### Finding a crystal with a wanted band gap among crystals of space group Amm2

We search 13 crystals of space group Amm2 for a band gap of 0.497 eV, within 0.090 eV. Candidates are calculated one by one with PBE in GPAW. PBEsol was used for the relaxation that preceded these calculations.

The mean atomic mass is already known for each candidate.

| candidate | mean atomic mass (u) |
|---|---|
| GaAl3As4 | 56 |
| MgCdSe2 | 74 |
| BaZr3Pb2O9 | 65 |
| MnFe3Ni2Pt2 | 91 |
| TiTaNb2Co4 | 81 |
| Sr2ScNbO6 | 41 |
| Zn3Ga2Hg3 | 117 |
| ZnCd5BiAsP2 | 97 |
| AgAu2Sn | 155 |
| CaNb2PbO6 | 53 |
| SrTi2PbO6 | 49 |
| ZrTeO5 | 43 |
| Cs2SnPbBr5Cl | 103 |

Earlier results for crystals of space group Amm2 link the two properties: a higher mean atomic mass usually means a smaller band gap. We use this to choose.

Starting with AgAu2Sn, we obtain 0.000 eV.

The result falls short of the target, so a lower mean atomic mass is needed. Zn3Ga2Hg3 has 117 u and gives 0.000 eV.

That is too low. So we take a crystal with a lower mean atomic mass: Cs2SnPbBr5Cl, at 103 u. It gives 0.841 eV.

The search ends without a match. By the results so far and the search rule, the wanted crystal should have a mean atomic mass between 103 u and 117 u. No untried candidate lies in that range. The closest result was Cs2SnPbBr5Cl's, at 0.841 eV.